## Which strain along [1-100] under uniaxial stress gives SiC (P3m1) the wanted volume per atom

The aim is to find the strain along [1-100] under uniaxial stress at which the volume per atom of SiC (P3m1) comes to 10.423 Å³, within 0.010 Å³, using PET-OMat-S calculations in UPET. Calculations can be carried out only at the following settings: -1.6, -0.8, 0, +0.8 and +1.6 %.

Starting at 0 %, the result is 10.485 Å³. At this stage the value is too high. Given that stretching a crystal usually gives it more volume, -1.6 % is the setting to try next, and it gives 10.367 Å³. Using a straight line through the last two runs, the estimate is about -0.84 %. The nearest setting, -0.8 %, yields 10.425 Å³. This meets the target of 10.423 Å³ within the tolerance, and no further runs are needed after three runs.

For reference, the complete set of runs is collected here in the order they were made.

\begin{tabular}{lr}
\hline
strain (\%) & volume per atom (Å³) \\
\hline
0 & 10.485 \\
-1.6 & 10.367 \\
-0.8 & 10.425 \\
\hline
\end{tabular}